**Finding the pressure at which La2TiFeS6 (Fm-3m) has the volume per atom we want**

Which pressure brings the volume per atom of La2TiFeS6 (Fm-3m) to 18.49 Å³? We accept anything within 0.05 Å³. To find out, we run PBEsol in VASP 6.6.1. Nothing between the listed points is computed. The available settings are 0, 1.5, 3, 4.5 and 6 GPa.

The first run is at 0 GPa. It gives 18.73 Å³.

The value came out too high. What we know is that pressure lowers the volume per atom. So 1.5 GPa is the sensible next step. It gives 18.48 Å³.

That is close enough to the target. The search took two runs.